### SnSe (Pnma): adjusting share of Sn replaced by Ge to reach a prescribed density

At what share of Sn replaced by Ge does SnSe (Pnma) attain a density of 5.36 g/cm³, to within 0.03 g/cm³? Calculations with rev-vdW-DF2 in Quantum ESPRESSO are used to answer this. Calculations are available only at the following settings: 0, 25, 62.5, 87.5 and 100 %.

A first calculation is made at 25 % and returns 5.84 g/cm³. The result lies above the target. To establish which way to proceed, the calculation is repeated at 87.5 %, with the result 5.43 g/cm³. A linear estimate from the two latest runs gives approximately 98 %. The nearest available setting is 100 %, where the result is 5.35 g/cm³. This is within the tolerance around the target, and no further runs are needed. The search required three runs in total.